For Si3N4 (P6_3/m), the strain along [0001] under uniaxial stress is sought at which the isotopically pure lattice thermal conductivity at 300 K equals 156.7 W/(m K), with a tolerance of 0.4 W/(m K). The values are obtained from calculations with PET-OMat-S in UPET 0.3.1. Results can be obtained at -2, -1, 0, +1 and +2 %, and at no other settings.

The search begins at 0 %, where the result is 158.2 W/(m K). The result lies above the target. Since one run alone does not show which way to go, a further calculation follows at +2 %. It yields 155.8 W/(m K).

Drawing a straight line through the two most recent runs gives an estimate of about +1.3 %. Of the available settings, +1 % lies nearest, and the run there gives 156.9 W/(m K). With this result the target of 156.7 W/(m K) is met within the tolerance, and the search is complete.